We sought the pressure at which the mean nearest-neighbour distance of TiCoSb (half-Heusler) reached 2.481 Å to within 0.002 Å, using AM05 calculations in SIESTA. The available runs covered 0, 2, 4 and 8 GPa and no other settings.

A first run at 0 GPa gave 2.518 Å. The result so far was too high. It is known that pressure usually brings the atoms closer together, so 4 GPa was chosen next and gave 2.498 Å. Following a straight line through the previous two runs to about 7.4 GPa, we ran at the nearest setting, 8 GPa, and obtained 2.481 Å. The value was within the tolerance, which ended the search.